At which biaxial strain in the (0001) plane does the volume per atom of Si3Sn (R3m) come to 22.83 Å³, within 0.05 Å³? We answer this with PBEsol calculations in the unnamed code. Runs are available at -1.5, -0.75, 0, +0.75 and +1.5 % and at no other setting.

A first calculation at 0 % gives 23.31 Å³.
It is known that stretching a crystal usually gives it more volume. As the present result is too high, the search continues with -1.5 % and finds 22.80 Å³.
This falls inside the tolerance, and no further run is needed.
From an interpolation between the runs, we estimate that -1.412 % gives exactly 22.83 Å³.